We sought the pressure at which the lattice parameter c of La3Sc2N5 (C2/m) reached 8.48 Å to within 0.01 Å, using MACE-MPA-0+D3(BJ) calculations in MACE. The search was limited to the settings for which runs were possible, namely 0, 1.5, 3 and 6 GPa.

Starting at 0 GPa, we obtained 8.59 Å. Because pressure usually shortens the lattice parameters, and the value so far was too high, we moved to 1.5 GPa. It gave 8.56 Å. From a straight line through the last two points, the target lay at about 5.5 GPa. The run at 6 GPa, the nearest setting, gave 8.48 Å. It was within the tolerance, so the search stopped there.